## Screening crystals of two elements for a wanted density

Target: a density of 16.56 g/cm³, within 0.40 g/cm³, for one of 12 crystals of two elements. Calculations are done one at a time with optB88-vdW in Quantum ESPRESSO. Known mean atomic masses of the candidates:

| candidate | structure | mean atomic mass (u) |
|---|---|---|
| CdAg | CsCl type | 110 |
| HfW2 | cubic Laves | 182 |
| WSi2 | P6/mmm | 80 |
| AgW | Cmmm | 146 |
| ZrW2 | cubic Laves | 153 |
| K3Bi | Fm-3m | 82 |
| MgAg | CsCl type | 66 |
| HfS2 | CdI2 type | 81 |
| MoSi2 | I4/mmm | 51 |
| CuO | P4_2/mmc | 40 |
| CuAu3 | Cmmm | 164 |
| MoN | NiAs type | 55 |

For crystals of two elements, earlier results link a higher mean atomic mass with a higher density in most cases. Candidates are picked with this in mind.

For WSi2, taken first, the density is 9.23 g/cm³.

The result is below target. Next comes CuAu3, whose mean atomic mass is higher at 164 u, and it gives 16.32 g/cm³.

Match found. The search ends with this crystal.